Target: an electron affinity of 2.5 eV, within 0.1 eV, from a pool of 11 films with (110) faces. Each run covers one candidate, using PBEsol in VASP.

Known values of the band gap, taken from earlier calculations, are given for all candidates in the table.

```
candidate,crystal structure,film,band gap (eV)
Rb3I2Br(110),P4/mmm,12.1 Å,3.3
Hg2TeSe(110),Pmc2_1,3.9 Å,0.9
GeSn(110),zinc blende,"10.8 Å, H-capped",0.5
Cu2Ag3Cl5(110),–,"10 Å, Cu at the surface",0.6
Si3GeC2(110),C222_1,9.1 Å,0.4
GaInTl2Se4(110),P2/m,13.6 Å,1.1
Sn2SeS3(110),Imm2,15.7 Å,0.5
In2SbP(110),–,"8 Å, Sb at the surface",0.4
Sc2Si2O7(110),C2/m,10.1 Å,4.2
MgO(110),rock salt,16.4 Å,2.2
SiN2(110),Pa-3,6.3 Å,0.4
```

Guiding the search is a trend seen earlier in films with (110) faces, whose members with a larger band gap mostly show a smaller electron affinity.

Starting from Si3GeC2(110), the calculated electron affinity is 4.3 eV. The value lies above the target. Next is MgO(110), whose band gap of 2.2 eV is larger, and it gives 2.5 eV. Target met: MgO(110) yields 2.5 eV, using two runs in total.